Using PBEsol in VASP, the Fermi velocity is calculated candidate by candidate until one of the 15 crystals that contain lithium comes within 0.30 ×10⁵ m/s of 1.33 ×10⁵ m/s. All structures were first relaxed with PBE, and these relaxed structures were used here.

The following table lists the known mean atomic mass of each candidate.

| candidate | structure | mean atomic mass (u) |
|---|---|---|
| LiNiO2 | R-3m | 24 |
| LiFeO2 | R3m | 24 |
| LiMoN2 | R3m | 33 |
| LiTlRu2 | I4/mmm | 103 |
| LiAg | NiAs type | 57 |
| LiMnS2 | R-3m | 31 |
| LiCu3 | I4/mmm | 49 |
| LiInCdNi | F-43m | 73 |
| LiMgHgPd | F-43m | 85 |
| LiAl2Ni | Heusler | 30 |
| Li2Ag | R3m | 41 |
| LiGa2Ru | Heusler | 62 |
| LiInO | P4/mmm | 46 |
| Li2AgSn | F-43m | 60 |
| LiTlPd2 | I4/mmm | 106 |

Guided by earlier results for crystals that contain lithium, the search assumes that a higher mean atomic mass mostly means a higher Fermi velocity.

The search begins with LiMnS2, which gives 3.42 ×10⁵ m/s. That is too high, so a crystal with a lower mean atomic mass comes next: LiNiO2, with 24 u. It gives 1.60 ×10⁵ m/s. This is the crystal that was looked for, so the search ends here.